# Screening crystals of space group P-3m1 that contain nitrogen for a target Young's modulus

Here we look for a crystal among 12 crystals of space group P-3m1 that contain nitrogen with a Young's modulus of 364 GPa, within 10 GPa, calculating the Young's modulus with PET-OMat-S in UPET candidate by candidate.

Earlier calculations already give the volume per atom for every candidate, as listed here.

| candidate | volume per atom (Å³) |
|---|---|
| AlIn2N3 | 11.5 |
| Zr4Sn2CN | 17.8 |
| Y2AlN3 | 12.6 |
| RuMo5N6 | 10.0 |
| AlWN2 | 9.4 |
| TiTa2CN2 | 10.6 |
| Ti4Sn2CN | 14.8 |
| ZrAlN2 | 10.7 |
| Hf4Sn2CN | 17.2 |
| Hf4In2CN | 17.4 |
| Ti2TaC2N | 10.4 |
| TaRuN2 | 10.4 |

Earlier results for crystals of space group P-3m1 that contain nitrogen show that those with a larger volume per atom mostly have a lower Young's modulus, which helps guide the choice.

1. A first calculation for Ti2TaC2N yields a Young's modulus of 411 GPa.
2. Since the result is above the target, a crystal with a larger volume per atom comes next. AlIn2N3, at 11.5 Å³, gives 263 GPa.
3. A linear estimate from the last two results points to a volume per atom of about 10.7 Å³. ZrAlN2, at 10.7 Å³, is the nearest of those left, and its result is 358 GPa.

So this is the crystal in question, and the search stops after three runs.